Which strain along [001] under uniaxial stress gives Ge4TeSe2S (Pm) a minimum direct gap of 1.11 eV, within 0.01 eV? Runs with HSE06 in PySCF 2.15.1 are used to find it. Before these calculations, all structures had been relaxed with rev-vdW-DF2. Runs are available only at 0, +1.5, +3 and +4.5 %.

At +4.5 %, the first run gives 1.01 eV. The starting setting was the most extreme one available. Its value fell short of the target. Settings on the far side do not exist, so the search moved the other way. With +1.5 %, the value is 1.11 eV. This value lies close enough to the target of 1.11 eV. The search is complete.